We look for a crystal with a formation energy of -1.319 eV/atom within 0.100 eV/atom among 11 crystals of space group Amm2. Each candidate gets its own PBE calculation in VASP 6.6.1.

Earlier calculations give the mean nearest-neighbour distance of each candidate, as the following table lists.

```
candidate,mean nearest-neighbour distance (Å)
HfTi3N2,2.1116
KScRu2O6,2.0384
Mg2ZnCuO4,1.9580
Zn2Be,2.5222
Ta3VO10,1.8382
Ba3Ti2SnO9,2.1517
TaVIn2O8,1.8449
Ta2Nb3N5,2.2279
Pb4Bi2PN,2.8121
RbK3Ni2O4,2.1369
Na6SbPTe8,2.8645
```

Earlier results for crystals of space group Amm2 show that those with a larger mean nearest-neighbour distance mostly have a higher formation energy. We use this to guide the choice.

First we compute RbK3Ni2O4 and find a formation energy of -1.166 eV/atom.

That is too high, so we take a crystal with a smaller mean nearest-neighbour distance: HfTi3N2, with 2.1116 Å. It gives -1.286 eV/atom.

With this the target -1.319 eV/atom is reached, and this crystal is our answer. The search uses two runs.